Which pressure gives Bi3Sb2Te5 (R-3m) the change in volume per atom we want?

The task is to find the pressure at which Bi3Sb2Te5 (R-3m) has a change in volume per atom of -7.82 %, within 0.40 %. I use PBEsol in VASP for the calculations. Runs are available at 1.5, 3, 4.5 and 6 GPa and at no other setting.

At 6 GPa, the first result is -10.69 %. My first run already used a setting at one end of the range, and its value came out too low. That leaves only settings on one side, so I try 3 GPa next. It gives -5.45 %.

According to a linear estimate from the last two runs, about 4.4 GPa should hit the target. The nearest available choice is 4.5 GPa. It yields -7.97 %. That is within the tolerance, which ends the search.